**Density of states near the Fermi level screening across crystals of space group P4mm that contain molybdenum**

Which of these 9 crystals of space group P4mm that contain molybdenum reaches a density of states near the Fermi level of 0.716 states/eV per atom, to within 0.020 states/eV per atom? Candidates were calculated one by one, r2SCAN in GPAW.

Known mean nearest-neighbour distances from earlier calculations, per candidate:

<table>
<tr><th>candidate</th><th>mean nearest-neighbour distance (Å)</th></tr>
<tr><td>Nb3Mo3C4</td><td>2.1002</td></tr>
<tr><td>ZrHf2MoN4</td><td>2.1792</td></tr>
<tr><td>TaCo3Ru3Mo</td><td>2.5879</td></tr>
<tr><td>Hf2TiMoN4</td><td>2.1175</td></tr>
<tr><td>TiIr3Ru3Mo</td><td>2.6904</td></tr>
<tr><td>TiNi3Ru3Mo</td><td>2.5617</td></tr>
<tr><td>Hf2WMoN4</td><td>2.1795</td></tr>
<tr><td>TaWMo2N2</td><td>2.1653</td></tr>
<tr><td>TiCu2Mo</td><td>2.6054</td></tr>
</table>

In crystals of space group P4mm that contain molybdenum, the mean nearest-neighbour distance and density of states near the Fermi level have mostly moved together in earlier results: a larger mean nearest-neighbour distance, a higher density of states near the Fermi level. That is used to pick the next candidate.

First candidate: Nb3Mo3C4, with a density of states near the Fermi level of 0.463 states/eV per atom. Too low, so next a crystal with a larger mean nearest-neighbour distance: TiNi3Ru3Mo (2.5617 Å), which gives 0.722 states/eV per atom. This crystal meets the target within the tolerance. Total: two runs.